Biaxial strain in the (11-20) plane required for a specified Fermi velocity in CuAg (P3m1)

Objective: find the biaxial strain in the (11-20) plane at which the Fermi velocity of CuAg (P3m1) reaches 11.133 ×10⁵ m/s, within 0.009 ×10⁵ m/s. Method: AM05 calculations in VASP. Structures: relaxed in advance with r2SCAN, not with the method used for these values. Only the settings -2.25, -1.5, -0.75 and 0 % can be run.

The search starts at 0 %, which gives 11.172 ×10⁵ m/s.

Result of the first run, made at an extreme setting: too high. This leaves settings on one side only. -0.75 % is run next and gives 11.150 ×10⁵ m/s.

The last two runs, joined by a straight line, give an estimate of about -1.33 %. The next run is at -1.5 %, the nearest setting available, and gives 11.107 ×10⁵ m/s.

The results for the adjacent settings -1.5 % and -0.75 % enclose 11.133 ×10⁵ m/s, yet each lies outside the tolerance. The closest result belongs to -0.75 % and amounts to 11.150 ×10⁵ m/s. Joining the two results by a straight line gives an estimate of about -1.05 % for the target.